### Among crystals that contain tungsten: a crystal with a specified maximum zone-centre phonon frequency without LO shift

This brief searches 9 crystals that contain tungsten for a maximum zone-centre phonon frequency without LO shift of 415.15 cm⁻¹ within 8.00 cm⁻¹. Candidates are calculated one by one with GFN1-xTB in tblite 0.8.0.

Earlier calculations supply the mean nearest-neighbour distance for the candidates, tabulated here.

```json
[
  {"candidate": "CrW7", "structure": "C2/m", "mean nearest-neighbour distance (Å)": 2.758},
  {"candidate": "ZnW6SiSe6", "structure": "P-6", "mean nearest-neighbour distance (Å)": 2.647},
  {"candidate": "ZrW3Se8", "structure": "P-6m2", "mean nearest-neighbour distance (Å)": 2.555},
  {"candidate": "VW3S8", "structure": "Pmm2", "mean nearest-neighbour distance (Å)": 2.384},
  {"candidate": "W2Mo2SeS7", "structure": "P3m1", "mean nearest-neighbour distance (Å)": 2.442},
  {"candidate": "NbW3Se2S6", "structure": "P3m1", "mean nearest-neighbour distance (Å)": 2.440},
  {"candidate": "ReW3Se6S2", "structure": "Pm", "mean nearest-neighbour distance (Å)": 2.491},
  {"candidate": "NbW2MoS8", "structure": "P-6m2", "mean nearest-neighbour distance (Å)": 2.428},
  {"candidate": "TaWMo2S8", "structure": "P3m1", "mean nearest-neighbour distance (Å)": 2.443}
]
```

Among crystals that contain tungsten, a larger mean nearest-neighbour distance has mostly gone with a lower maximum zone-centre phonon frequency without LO shift in earlier results. The choice follows this.

First comes W2Mo2SeS7. Its maximum zone-centre phonon frequency without LO shift is 447.58 cm⁻¹.

Above target. Next is ReW3Se6S2, whose mean nearest-neighbour distance is larger, at 2.491 Å. It returns 411.85 cm⁻¹.

The result is close enough to the target, and the search among crystals stops here.